Calculations with PBEsol in GPAW serve to determine the strain along [0001] under uniaxial stress at which MgBe2N2 (P-3m1) reaches an isotopically pure lattice thermal conductivity at 300 K of 44.92 W/(m K), within 0.30 W/(m K). The accessible settings are limited to -1, -0.5, 0, +0.5 and +1 %, and no intermediate values can be run.

Starting at 0 %, the result is 43.19 W/(m K). A second run at -1 % is needed, as the value is too low and one point does not show the direction. It gives 46.35 W/(m K). The last two runs, joined by a straight line, put the target near -0.55 %. -0.5 % is the closest available setting and gives 44.77 W/(m K). This meets the target of 44.92 W/(m K) within the tolerance, and no further runs are needed after three runs.